The task is to find, among 9 crystals of four elements, one with a minimum direct gap of 3.287 eV, within 0.100 eV. Candidates are calculated one by one with PBE in Quantum ESPRESSO. The formation energy of every candidate has been calculated before. These values appear in the table.

```
candidate   structure  formation energy (eV/atom)
Lu2YAl3O9        Cmmm                     −3.1272
AlGa3In2P6         Cm                     −0.3831
LiLaTi2O6      P4/mmm                     −2.9910
ZrHf2SiSe8         Cm                     −0.9086
CsSnBrCl2      P4/mmm                     −1.4377
MoPbH2O6          R-3                     −1.0274
MgPb2SeS2        Immm                     −0.7695
Li16Ta2N8O        R-3                     −0.9472
LiAg2SbI6        P4/m                     −0.3271
```

Among crystals of four elements, those with a higher formation energy mostly have a smaller minimum direct gap. We use this trend to choose the next candidate. For the first candidate, LiAg2SbI6, the minimum direct gap is 0.240 eV. Since the result is too low, the next choice is LiLaTi2O6, with a lower formation energy of −2.9910 eV/atom. The calculation gives 2.276 eV. The value falls short. A lower formation energy should help, so Lu2YAl3O9 (−3.1272 eV/atom) is next. It gives 3.648 eV. The search ends without a match. The results so far and the search rule place the wanted formation energy between −3.1272 eV/atom and −2.9910 eV/atom. None of the untried candidates falls in that range. The closest result was 3.648 eV, for Lu2YAl3O9.